Biaxial strain in the (001) plane as a means of setting the mean nearest-neighbour distance of Sr2ZrRuO6 (I4/m)

For Sr2ZrRuO6 (I4/m), we seek the biaxial strain in the (001) plane that yields a mean nearest-neighbour distance of 2.0821 Å to within 0.0020 Å, by means of PBEsol calculations in CP2K. Runs are available exclusively at -4.5, -3, -1.5 and 0 %, and no intermediate settings were examined.

A first run is performed at −1.5 % and gives 2.1069 Å.

The present value is too high. Because stretching a crystal usually moves its atoms apart, the appropriate next setting is −4.5 %, and this yields 2.0819 Å.

The result agrees with 2.0821 Å to within the tolerance, so the search ends here, after two runs in total.

Interpolation between runs places the exact target of 2.0821 Å at approximately −4.48 %.